The aim was to find the pressure at which the lattice parameter a of TaNbW2 (F-43m) reached 6.4360 Å, within 0.0050 Å. This was done with PBE calculations in CP2K. Only the settings 0, 3, 6 and 12 GPa were available for the runs.

The search began at 0 GPa, which gave 6.4640 Å. At this stage the result was too high. It is known that pressure usually shortens the lattice parameters, so the search moved to 3 GPa. There the value was 6.4380 Å. Since this fell within the tolerance, the search stopped after two runs.